I want the share of Ge replaced by C that brings the lattice parameter a of GeSn (zinc blende) to 5.8709 Å, within 0.0500 Å, and I find it through SevenNet-l3i5 calculations in SevenNet 0.13.0. The workflow only runs at a fixed set of settings, so I can choose among 0, 25, 75 and 100 % and no other values.

My first run is at 75 % and gives 5.3375 Å. This is too low. To learn which way to move, I run a second point at 25 %, which gives 5.9000 Å. That is within the tolerance, so the search stops here.